# Transverse speed of sound among crystals of space group C2/m

Task: pick out, from 16 crystals of space group C2/m, one with a transverse speed of sound of 1.92 km/s (within 0.09 km/s). The transverse speed of sound comes from PET-OMAD-S runs in UPET 0.3.1, one crystal per run. Below is the mean nearest-neighbour distance for each candidate. These values come from earlier calculations.

| candidate | mean nearest-neighbour distance (Å) |
|---|---|
| Mg5Te3Se2 | 2.7692 |
| Hf2Ta3 | 2.8374 |
| Al2GaCu3S6 | 2.1884 |
| SiGeSn2 | 2.5238 |
| GeSn2Se4 | 2.7321 |
| Cd2PdPt | 2.7845 |
| InCu3Rh2O6 | 1.8856 |
| Na3ScIn2S6 | 2.6663 |
| ScAlInN3 | 2.1218 |
| Ru3WO8 | 1.9430 |
| WSiGe | 2.6069 |
| Ge3SnS4 | 2.6279 |
| Hf3Ti2NbN6 | 2.1747 |
| Ga2O3 | 1.8681 |
| Sc3GaIn2N6 | 2.2030 |
| Zr2HfN3 | 2.2454 |

Among crystals of space group C2/m, a larger mean nearest-neighbour distance mostly goes with a lower transverse speed of sound. We use this to choose the next candidate. ScAlInN3 comes first. Its transverse speed of sound is 4.51 km/s. This is above the target. Next comes Hf2Ta3, whose mean nearest-neighbour distance is larger: 2.8374 Å. It gives 1.33 km/s. A straight line through the last two results puts the target at a mean nearest-neighbour distance of about 2.7046 Å. Of the candidates left, GeSn2Se4 comes nearest, at 2.7321 Å, and it gave 1.84 km/s. The search ends here. This crystal is the one.